### Which share of As replaced by Sb gives InAs (zinc blende) the wanted volume per atom

This search looks for the share of As replaced by Sb at which the volume per atom of InAs (zinc blende) comes to 34.6 Å³, within 0.3 Å³, using PET-OMat-S in UPET 0.3.1. The search is limited to the settings 0, 25, 50, 75 and 100 %.

Starting at 25 %, the calculation gives 31.3 Å³. The value lies below the target. A single run gives no direction, so we try 50 % next and obtain 33.0 Å³.

The last two runs, joined by a straight line, point to roughly 74 %. At 75 %, the nearest available setting, the result is 34.8 Å³. This value falls within the tolerance, and the search concludes.